Picking a crystal with a set band gap from crystals that contain boron

To find a crystal among 11 crystals that contain boron with a band gap of 3.1 eV (within 0.1 eV), I calculated candidates one at a time using LAK in VASP. Before these runs, all structures were relaxed with PBE+D3(BJ). For all candidates, the mean atomic mass is known beforehand:

```
candidate        mean atomic mass (u)
AlBN2 (P-6m2)                   16.45
InB3AsN3 (Pmm2)                 33.02
AlB2Sb3 (P-6m2)                 68.98
AlB3N4 (Imm2)                   14.43
AlB7As8 (Imm2)                  43.88
InB7P4N4 (Pmm2)                 23.15
InB5N6 (P-6m2)                  21.08
GaB3AsN3 (Pmm2)                 27.39
AlB5N6 (P-6m2)                  13.76
AlB7N8 (Imm2)                   13.42
ScB5N6 (P-6m2)                  15.25
```

Going by earlier results for crystals that contain boron, those with a higher mean atomic mass mostly have a smaller band gap. This guides which one to try.

I began with AlB7N8 and got a band gap of 3.3 eV. Since the result is above the target, I picked ScB5N6, with a higher mean atomic mass of 15.25 u, and got 0.0 eV. Since the result is below the target, I picked AlB5N6, with a lower mean atomic mass of 13.76 u, and got 3.2 eV. With that, the search is over, since this crystal meets the target within tolerance.